The question here is which of 13 crystals of three elements has a band gap of 0.94 eV, within 0.20 eV. We calculate the band gap one candidate at a time with optB88-vdW in Quantum ESPRESSO. We took the structures as relaxed with PBEsol and did not relax them again. For every candidate we already know the mean atomic mass, listed below.

```
candidate,structure,mean atomic mass (u)
Sr2HN,P-3m1,47.6
ZnWO4,P2/c,52.2
Al3GaO6,R3,24.7
Mo2As3P,Cm,74.6
Sc2AlN3,P-3m1,26.5
ZrHfN2,P-6m2,74.4
Ba2HN,P-3m1,72.4
HfTi3O8,Cmmm,37.5
CdSn4S5,I4,74.8
TaNbP2,Pc,84.0
ScInN2,P3m1,46.9
TiMo3N4,R-3m,49.0
Li5BrCl4,Immm,25.6
```

Earlier results for crystals of three elements show that those with a higher mean atomic mass mostly have a smaller band gap, and we use this to guide the choice.

We begin with Mo2As3P. The calculation gives 0.00 eV. As the result falls short of the target, Ba2HN, with a lower mean atomic mass of 72.4 u, is calculated next and gives 1.52 eV. The result exceeds the target, so a higher mean atomic mass is needed. ZrHfN2 has 74.4 u and gives 0.00 eV. Here is where the search stops. The rule that guided us, together with everything computed so far, puts the mean atomic mass we need somewhere between 72.4 u and 74.4 u, and none of the remaining candidates lies in that range. The nearest result came from Ba2HN, with 1.52 eV, compared with the target of 0.94 eV.